We want to find, among 12 crystals that contain hafnium, a crystal whose electronic permittivity is 5.5, allowing 0.2. The electronic permittivity is calculated for one candidate after another with PBE+D3(BJ) in VASP. Before choosing, we list the band gap of each candidate, which earlier calculations have already provided.

| candidate | band gap (eV) |
|---|---|
| HfSn2S6 (P-3m1) | 1.0 |
| HfO2 (CdI2 type) | 4.6 |
| HfNCl (R-3m) | 2.2 |
| ZrHf2TiBr4N4 (Fmm2) | 1.4 |
| HfSe2 (CdI2 type) | 0.3 |
| HfCdBr6 (R3) | 2.8 |
| Hf3SeS5 (P3m1) | 0.4 |
| ZrHfCl8 (P2) | 3.6 |
| HfSnS4 (P-3m1) | 0.9 |
| HfBrN (Pmmn) | 2.1 |
| HfS2 (P6_3mc) | 1.0 |
| HfTiCl8 (P2) | 2.4 |

Earlier results for crystals that contain hafnium show that those with a larger band gap mostly have a lower electronic permittivity, and this guides the choice. First we calculate HfO2 and obtain 4.0. That is too low, so we turn to a crystal with a smaller band gap: HfCdBr6, whose band gap is 2.8 eV. It gives 4.2. We are below the target, so we move to a smaller band gap and take HfNCl (2.2 eV). The result is 5.2. If we draw a straight line through the last two results, the target falls at a band gap of roughly 2.0 eV. The closest candidate left is HfBrN, at 2.1 eV, which yields 5.4. The search is complete after four runs, since this crystal meets the requirement.